We seek the pressure at which ZnTe (P6_3mc) has a mean nearest-neighbour distance of 2.54 Å, to within 0.01 Å. The answer comes from PBEsol calculations run in VASP. The accessible settings are limited to 0, 2, 4 and 6 GPa.

A first run at 0 GPa gives 2.63 Å. Because pressure usually brings the atoms closer together, the search can respond to a value that is too high in a definite way. It continues with 2 GPa. That run gives 2.59 Å.

Fitting a straight line through the last two runs suggests about 4.5 GPa. At 4 GPa, the nearest available setting, the value is 2.57 Å. A linear estimate from the last two results points to about 7.0 GPa. The closest setting that can be used is 6 GPa. It yields 2.54 Å. This meets the target of 2.54 Å within the tolerance. Four runs were needed in total.